Selection of a crystal by band gap among crystals that contain selenium

Target: a band gap of 0.92 eV, within 0.09 eV. Candidates: 16 crystals that contain selenium. Method: PBE in GPAW, one candidate per run. All calculations used geometries relaxed beforehand with PBEsol.

Candidates and their known mean atomic masses:

<table>
<tr><th>candidate</th><th>structure</th><th>mean atomic mass (u)</th></tr>
<tr><td>KPt2Se3</td><td>R-3m</td><td>111.03</td></tr>
<tr><td>Sc2GaInSe6</td><td>P-6m2</td><td>74.83</td></tr>
<tr><td>ZnBeSe2</td><td>R3m</td><td>58.08</td></tr>
<tr><td>Zn5SeS4</td><td>Cm</td><td>53.41</td></tr>
<tr><td>Mg4TeSe3</td><td>Cm</td><td>57.72</td></tr>
<tr><td>CrPb2TeSe2</td><td>P3m1</td><td>125.32</td></tr>
<tr><td>HgSnTeSe</td><td>P4/mmm</td><td>131.47</td></tr>
<tr><td>HfTi3Se8</td><td>I-42m</td><td>79.49</td></tr>
<tr><td>Pb6SeS5</td><td>C2/m</td><td>123.54</td></tr>
<tr><td>InMo4Se8</td><td>F-43m</td><td>86.95</td></tr>
<tr><td>SnPb3Te2Se2</td><td>C2/m</td><td>144.18</td></tr>
<tr><td>ZrSe2</td><td>P4_2/nmc</td><td>83.06</td></tr>
<tr><td>TiSe2O6</td><td>P2_1/c</td><td>33.53</td></tr>
<tr><td>BeCd3Se2S2</td><td>P3m1</td><td>71.04</td></tr>
<tr><td>SnSe2</td><td>Fdd2</td><td>92.22</td></tr>
<tr><td>TaNb2VSe10</td><td>Pm</td><td>86.24</td></tr>
</table>

Among crystals that contain selenium, a higher mean atomic mass has mostly been found together with a smaller band gap in earlier results. This trend is used to select candidates. InMo4Se8 is calculated first and gives 0.00 eV. The result falls short of the target. The next candidate has a lower mean atomic mass: Mg4TeSe3 (57.72 u), which gives 2.08 eV. A straight line through the last two results puts the target at a mean atomic mass of about 74.02 u. Of the remaining candidates, Sc2GaInSe6 comes nearest (74.83 u), and it gives 0.00 eV. From a straight line through the two most recent results, the target lies at a mean atomic mass of about 67.26 u. The next run is therefore BeCd3Se2S2 (mean atomic mass 71.04 u), giving 0.96 eV. The crystal therefore matches the target, and no further candidates are needed.